## Search over biaxial strain in the (001) plane for a target band gap of In2SeS (Pmn2_1)

Runs with mBJ in VASP were carried out on In2SeS (Pmn2_1) to find the biaxial strain in the (001) plane that gives a band gap of 1.870 eV, within 0.020 eV. The structures used here had been relaxed beforehand with r2SCAN. The runs are limited to -1.6, -0.8, 0, +0.8 and +1.6 %, and no other settings can be calculated.

A first run was made at −0.8 %, giving 1.785 eV. This value is too low, and from a single run the direction of the correction cannot be told, so a second run was made at −1.6 %. It gave 1.684 eV.

A straight line through the last two runs reaches the target at about −0.13 %. The nearest available setting, 0 %, was run next and gave 1.881 eV. The value is accepted, since it falls within the tolerance of the target. The search ends after three runs.